Which of these 8 crystals that contain sulfur has a mean nearest-neighbour distance of 2.8350 Å, within 0.0200 Å? To answer that, the candidates were calculated one at a time with PBE+D2 in ABINIT. What we did know from the start is the mean atomic mass of each crystal:

| candidate | structure | mean atomic mass (u) |
|---|---|---|
| Li2S | antifluorite | 15.31 |
| Li3NbS4 | P-43m | 30.25 |
| Mo2TeSeS2 | P3m1 | 77.10 |
| BeS | wurtzite | 20.54 |
| Rb2S | antifluorite | 67.67 |
| CaS | rock salt | 36.07 |
| Li3NbTe2S2 | Cmm2 | 54.13 |
| ZnSnS2 | P-6m2 | 62.05 |

A helpful pattern from earlier work on crystals that contain sulfur is that those with a higher mean atomic mass mostly have a larger mean nearest-neighbour distance. We can use that to decide which candidate to try. Starting with Li2S, the calculated mean nearest-neighbour distance is 2.4692 Å. Since the value falls short, the next candidate is CaS, whose mean atomic mass of 36.07 u is higher. The result is 2.8395 Å. This crystal is the answer, since its result is within the tolerance of the target.